# Search over pressure for the lattice parameter c of ZrB2 (P6/mmm)

This search looks for the pressure that gives ZrB2 (P6/mmm) a lattice parameter c of 3.4822 Å, with a tolerance of 0.0020 Å. All runs use PBEsol in the unnamed code. The available settings are limited to 0, 2.5, 5 and 10 GPa.

At 0 GPa, the first result is 3.5080 Å. So far the value was too high. The next setting, 2.5 GPa, lies on the side indicated by the fact that pressure usually shortens the lattice parameters. Its result was 3.4952 Å. By a straight line through the two latest values, the target lies at about 5.0 GPa. At 5 GPa, the nearest setting, the result is 3.4831 Å. The target of 3.4822 Å is met within the tolerance, and the search is complete.